**Which share of Pt replaced by Au gives the volume per atom we want for Pt (fcc)**

This search looks for the share of Pt replaced by Au at which the volume per atom of Pt (fcc) hits 15.0 Å³ to within 0.1 Å³, using PET-OMAD-S as implemented in UPET. Runs are possible only at 0, 37.5, 50 and 75 %.

Starting point: 75 %, which gives 16.4 Å³.
With the first run at an end of the range and its value too high, there is just one side left to search. Next in line is 37.5 %, giving 15.7 Å³.
The last step went the right way but not far enough, so we go further, to 0 %. It gives 15.0 Å³.
The run at 0 % gives 15.0 Å³, within tolerance. We needed three runs to get there.